This search goes through 10 bismuth-doped crystals that contain sulfur to find one with a change in volume per atom of 0.40 % within 0.10 %. Candidates are calculated one by one using r2SCAN+rVV10 in the unnamed code.

From earlier calculations we already know the distance to the site's neighbours of every candidate. The values are collected here:

\begin{tabular}{lrrr}
\hline
candidate & crystal structure & defect & mean distance to neighbours (Å) \\
\hline
PdGeS3 & C2/m & Bi-doped, cell of 30 atoms & 2.619 \\
CuInS2 & I-42d & Bi-doped, cell of 32 atoms & 2.687 \\
Pb7Se2S5 & P-1 & Bi-doped, cell of 28 atoms & 2.898 \\
PtS2 & CdI2 type & Bi-doped, cell of 27 atoms & 2.674 \\
Ge4TeSe2S & Pm & Bi-doped, cell of 32 atoms & 2.797 \\
Sn4Pb2Se3S3 & Pm & Bi-doped, cell of 24 atoms & 3.082 \\
GeS & Pnma & Bi-doped, cell of 32 atoms & 2.721 \\
NbMoS4 & Cm & Bi-doped, cell of 36 atoms & 2.998 \\
GeS2 & P4\_2/nmc & Bi-doped, cell of 24 atoms & 2.685 \\
Pb3SeS2 & I4/mmm & Bi-doped, cell of 30 atoms & 3.106 \\
\hline
\end{tabular}

For bismuth-doped crystals that contain sulfur, earlier results suggest that the distance to the site's neighbours and the change in volume per atom move in opposite directions: a larger distance to the site's neighbours mostly means a smaller change in volume per atom. The choice of candidate follows this rule.

For Bi-doped CuInS2, the first crystal we try, the result is 1.69 %. That is too high, so we move to a crystal with a larger distance to the site's neighbours: Bi-doped Ge4TeSe2S, at 2.797 Å. It gives 0.27 %. The value is below the target, so we go to a smaller distance to the site's neighbours. Bi-doped GeS, with 2.721 Å, gives 0.33 %. With this result, the crystal we were after has been found.